For TaNbCN (R3m), we looked for the shear strain between [1-100] and [0001] at which the mean nearest-neighbour distance was 2.183 Å, give or take 0.002 Å. We ran SevenNet-0 in SevenNet 0.13.0 at one setting after another. We could only run calculations at 0, +2.25, +4.5 and +6.75 %, so we limited the search to these settings.

As a starting point we chose 0 %. The result was 2.199 Å. We had started at one end of the range, and the result there was already too high. Because no setting lay further out on that side, the search could only continue in the other direction. The next run used +2.25 % and returned 2.184 Å. The value lay within the tolerance, and the search was complete after two runs.